### A crystal with a target density from a set of crystals of space group P3m1

The aim is to find which of 15 crystals of space group P3m1 has a density of 5.67 g/cm³, within 0.20 g/cm³. The density is calculated with PET-MAD-S 1.6 in UPET, one candidate at a time. The mean atomic mass of each candidate is already known:

```
candidate	mean atomic mass (u)
TaVN	82
ZrSi5Ge6	56
ScAl2GaN4	28
Ga3InSb2As2	90
TaNbVN3	61
Zn5Hg3SeS7	77
Ga2In4Sb3P3	88
AlIn2Bi3	147
Ti3NbAl2N2	40
AlIn5N6	57
Zn2Hg2SeS3	88
AlGa2In3P6	58
SiGe5	65
GaIn2SbP2	81
Ga2InSb3	103
```

The choice is guided by earlier results for crystals of space group P3m1: where the mean atomic mass is higher, the density is mostly higher as well. The first candidate is SiGe5, with a density of 4.83 g/cm³. The value is below the target. A candidate with a higher mean atomic mass, Zn5Hg3SeS7 at 77 u, gives 5.74 g/cm³. The result meets the target of 5.67 g/cm³ within tolerance, and the search ends with this crystal after two runs.